Goal: find the share of Ga replaced by Al at which the lattice parameter b of Ga3InSbAs3 (Cm) is 4.1620 Å, give or take 0.0007 Å. The calculations are done with PBEsol in the unnamed code. Only a fixed set of settings is available for runs, namely 0, 33.3, 66.7 and 100 %.

We start at 33.3 % and get 4.1580 Å. That falls short of the target. To see which way to go we need a second run, at 0 %, and it gives 4.1536 Å. The last two runs, joined by a straight line, point to about 64 %. So we take 66.7 %, the closest available setting, which gives 4.1621 Å. With 4.1621 Å at 66.7 %, we are within range of 4.1620 Å. The search needed three runs.